**Matching a wanted formation energy within a set of crystals of space group Cmme**

Target: a formation energy of -0.701 eV/atom, with a tolerance of 0.020 eV/atom. Candidates: 11 crystals of space group Cmme. Each is calculated in turn with r2SCAN in VASP.

The candidates and their mean nearest-neighbour distance, as found in earlier calculations, are these:

<table>
<tr><th>candidate</th><th>mean nearest-neighbour distance (Å)</th></tr>
<tr><td>AgMo</td><td>2.688</td></tr>
<tr><td>HfCoPdSi2</td><td>2.391</td></tr>
<tr><td>Mg3AsP</td><td>2.606</td></tr>
<tr><td>NbAl</td><td>2.733</td></tr>
<tr><td>InCuO</td><td>1.999</td></tr>
<tr><td>HfCoPtSi2</td><td>2.388</td></tr>
<tr><td>InAgO</td><td>2.151</td></tr>
<tr><td>TaWSi4</td><td>2.633</td></tr>
<tr><td>HfCoRuSi2</td><td>2.395</td></tr>
<tr><td>HfMoSi4</td><td>2.608</td></tr>
<tr><td>Al2CuIr</td><td>2.543</td></tr>
</table>

We choose candidates with one rule in mind: in earlier results for crystals of space group Cmme, those with a larger mean nearest-neighbour distance mostly had a higher formation energy.

The first candidate is Mg3AsP, with a formation energy of -0.622 eV/atom. The value is above the target. A smaller mean nearest-neighbour distance is therefore sought, and HfCoRuSi2 (2.395 Å) is calculated next, giving -0.713 eV/atom. The result is close enough to -0.701 eV/atom, so we have found the crystal we were after.